This search targets a band gap of 1.900 eV, within 0.100 eV, among 11 crystals of four elements. Each candidate is calculated separately with LDA in GPAW. Before the calculations, each crystal structure was relaxed with r2SCAN.

The following table gives the known mean atomic mass of every candidate.

| candidate | mean atomic mass (u) |
|---|---|
| Cs2InAgF6 (Fm-3m) | 60 |
| AlGaInSb3 (P6_3mc) | 96 |
| Li2TaNbO6 (C2) | 38 |
| LaScAl2O6 (P4/mmm) | 33 |
| Mg3Zn2Cd3S8 (C2/m) | 50 |
| Bi2SbTe2S (P-3m1) | 138 |
| CdGe2SnN4 (Cm) | 54 |
| CoNiPdSi6 (Imm2) | 44 |
| Hf2SiSnO8 (Pm) | 53 |
| ScTaZnAs (Pmmn) | 92 |
| Cd5Hg3SeS7 (P3m1) | 92 |

For crystals of four elements, a smaller band gap has mostly been found together with a higher mean atomic mass, and the selection relies on this. We start with ScTaZnAs, which gives 0.000 eV. The result falls short of the target. We turn to CoNiPdSi6, whose mean atomic mass is lower at 44 u, and obtain 0.000 eV. Since the value lies below the target, we choose LaScAl2O6, a crystal with a lower mean atomic mass (33 u). It returns 1.952 eV. No further candidates need to be examined, since this crystal meets the tolerance.